The question here is at which biaxial strain in the (100) plane the volume per atom of HfTiAg (I4mm) reaches 18.74 Å³, within 0.02 Å³, and calculations with PET-MAD-S 1.6 in UPET 0.3.1 are used to answer it. The calculations, however, can be carried out only at the settings -1, -0.5, 0, +0.5 and +1 %, and the answer must therefore be sought among these values.

At 0 %, the starting point, the result is 18.84 Å³. It is known that stretching a crystal usually gives it more volume. With the current value too high, this fixes the side on which the search must continue, and the run with −1 % returned 18.63 Å³. Drawing a straight line through the last two points, one expects the target near −0.48 %. The run at −0.5 %, the nearest setting to this, yields 18.73 Å³. With this value inside the tolerance, the search comes to an end.

For reference, the table below lists every run discussed so far, arranged in the sequence in which each was made.

```json
[
  {"strain (%)": 0, "volume per atom (Å³)": 18.84},
  {"strain (%)": -1, "volume per atom (Å³)": 18.63},
  {"strain (%)": -0.5, "volume per atom (Å³)": 18.73}
]
```